The question is which of 15 crystals that contain gallium has a band gap of 0.9 eV, within 0.1 eV. The band gap is calculated for one candidate at a time, with PBEsol in GPAW with local orbitals. Before these calculations, the structures were relaxed with another method. That method was PBE. The following table gives one known value per candidate, the mean atomic mass.

| candidate | mean atomic mass (u) |
|---|---|
| GaCoCuAs (Pmn2_1) | 66.78 |
| AlGaInP3 (P3m1) | 50.74 |
| AlGa6As5P2 (Cm) | 62.99 |
| LiGaAs2O7 (C2) | 30.77 |
| GaAuTe2 (Cmmm) | 130.47 |
| AlGaCo2Cu2As2 (P2_1) | 61.44 |
| AlGaInAs3 (Imm2) | 72.72 |
| GaIn3O6 (R3) | 51.02 |
| GaInTl2Se4 (I-42m) | 113.65 |
| AlGa2As3 (I-4m2) | 65.20 |
| Ga5SbP4 (Imm2) | 59.43 |
| GaInSb2 (P3m1) | 107.02 |
| GaIn2Au3Sb2 (Pmm2) | 141.72 |
| GaInP2 (R3m) | 61.62 |
| VGaO4 (Pmc2_1) | 30.78 |

Within crystals that contain gallium, crystals with a higher mean atomic mass mostly show a smaller band gap. This comes from earlier results. It guides which candidate we try.

First, GaIn2Au3Sb2 is calculated. Its band gap is 0.0 eV. This result is too low. A crystal with a lower mean atomic mass is tried next. That is GaInTl2Se4, with a mean atomic mass of 113.65 u. It gives 0.6 eV. The last two results define a straight line. That line reaches the target at a mean atomic mass of about 99.62 u. Of the candidates left, GaInSb2 is nearest (107.02 u). It yields 0.0 eV. With GaInSb2, the value moved the wrong way. The rule of thumb does not hold here. The mean atomic mass alone does not decide the result. We continue. Since the result is too low, the next candidate has a lower mean atomic mass. It is Ga5SbP4, whose mean atomic mass is 59.43 u. The calculation gives 0.5 eV. The value lies below the target. So the next candidate should have a lower mean atomic mass. We take VGaO4, whose mean atomic mass is 30.78 u. The result is 1.2 eV. A linear estimate from the last two results points to a mean atomic mass of about 43.06 u. The closest remaining candidate is AlGaInP3, with 50.74 u. Its result is 0.9 eV. The result lies within the tolerance. So this is the crystal sought.